### Determination of the biaxial strain in the (001) plane at which Si7Sn (P-43m) attains a prescribed volume per atom

For Si7Sn (P-43m), the biaxial strain in the (001) plane is sought at which the volume per atom amounts to 22.250 Å³, with a tolerance of 0.030 Å³. Calculations with optB88-vdW in CP2K serve to find it. The settings open to calculation are restricted to -1, -0.5, 0, +0.5 and +1 %.

A first calculation is made at -0.5 %, giving 21.980 Å³. Because the current result is too low and stretching a crystal usually gives it more volume, the search proceeds to +0.5 %. The value found there is 22.266 Å³. With this result the target of 22.250 Å³ is reached within the tolerance, and the search is ended.